**Finding the share of As replaced by P that gives AlAs (rock salt) the wanted mean nearest-neighbour distance**

Question: which share of As replaced by P brings the mean nearest-neighbour distance of AlAs (rock salt) to 2.5960 Å, within 0.0060 Å? We use PBE calculations in GPAW to find out. You can run the calculation at 0, 25, 50, 75 and 100 %, but at no other setting.

At 25 %, the first run gives 2.6269 Å. Too high. With only one run, the direction is unknown. So we try 75 % next and get 2.5682 Å. A straight line through the last two runs reaches the target at about 51 %. The nearest available setting is 50 %. It gives 2.5969 Å. The result is within the tolerance. The search is done.